## Matching a required minimum direct gap within crystals of four elements

Among 10 crystals of four elements, we look for one whose minimum direct gap equals 0.46 eV within 0.03 eV. VASP calculates the minimum direct gap at the PBE+D3 level for one candidate at a time. Before these runs, PBEsol relaxes each crystal structure.

We have the mean atomic mass for all candidates in advance, as listed here.

| candidate | mean atomic mass (u) |
|---|---|
| Na3AlGeSe (Ima2) | 41.3 |
| Sr2Ca2Sb2O (Imm2) | 73.6 |
| Na3AlSeC (Ima2) | 31.2 |
| AlGaBP3 (Imm2) | 33.4 |
| MgZn2CdO4 (Amm2) | 41.4 |
| Sr2Ca2As2O (Imm2) | 60.2 |
| Cd2HgSeS2 (P3m1) | 94.8 |
| AlGaInSb3 (Imm2) | 96.1 |
| AlIn4As3P2 (I-4m2) | 77.3 |
| LaAl2BiO6 (P4_2/mcm) | 49.8 |

Within crystals of four elements, a higher mean atomic mass mostly means a smaller minimum direct gap, as earlier results show. This trend steers the selection.

1. We start with AlGaInSb3, which gives 0.26 eV.
2. That is too low, so the next candidate has a lower mean atomic mass: AlIn4As3P2, at 77.3 u. It gives 0.46 eV.

This crystal meets the target of 0.46 eV, so the search ends after two runs.